The formation energy of crystals that contain strontium and a search for a target value

The question here is which of 9 crystals that contain strontium has a formation energy of −2.48 eV/atom, within 0.10 eV/atom. The formation energy is calculated one candidate at a time with LDA in SIESTA.

The volume per atom of each candidate is already known from earlier calculations and is listed in the table below.

| candidate | volume per atom (Å³) |
|---|---|
| Sr2TaAlO6 (Fm-3m) | 11.443 |
| SrCaPI (Pmm2) | 39.404 |
| SrHfBiSb5 (P4/mmm) | 26.492 |
| Sr3SeS2 (P-3m1) | 26.939 |
| Sr4S3O (Pm-3m) | 23.987 |
| SrHfO3 (I4/mcm) | 13.069 |
| SrPd2Ge2 (I4/mmm) | 19.060 |
| Sr2InPO6 (Fm-3m) | 11.182 |
| Sr2TiPbO6 (P4/mmm) | 13.156 |

Earlier results for crystals that contain strontium show that those with a larger volume per atom mostly also have a higher formation energy. This was used to guide the choice of candidates.

SrCaPI is calculated first, with a result of −1.28 eV/atom. This is too high, so the next candidate has a smaller volume per atom: Sr3SeS2, with 26.939 Å³. It gives −2.40 eV/atom. With this value inside the tolerance, this crystal is the one that was looked for.